Task: find the strain along [100] under uniaxial stress at which ScAlIn2N4 (Cm) has a density of 5.288 g/cm³, within 0.004 g/cm³. The runs use r2SCAN in VASP 6.6.1. The choice of setting is limited to -2, -1, 0, +1 and +2 %.

Start at 0 %. The result is 5.330 g/cm³. So far the value is too high. Since stretching a crystal usually lowers its density, we move to +2 %. The result is 5.290 g/cm³. This is within the tolerance of the target value. We stop here after two runs.